Determination of the shear strain between [100] and [010] at which Ni3PtSi4 (Pm) attains a specified mean nearest-neighbour distance

The task is to find the shear strain between [100] and [010] at which Ni3PtSi4 (Pm) has a mean nearest-neighbour distance of 2.3174 Å, to within 0.0008 Å. The answer is sought through PBE calculations in Quantum ESPRESSO 7.5. Results can be obtained at 0, +2.25, +4.5 and +6.75 % and at no other setting.

The search begins at +6.75 %, which gives 2.3051 Å.

The search began at the end of the range. That first value was too low. So the remaining settings all lie on one side. Next comes +2.25 %, which gives 2.3174 Å. The result meets the target within the tolerance, and the search stops here, after two runs.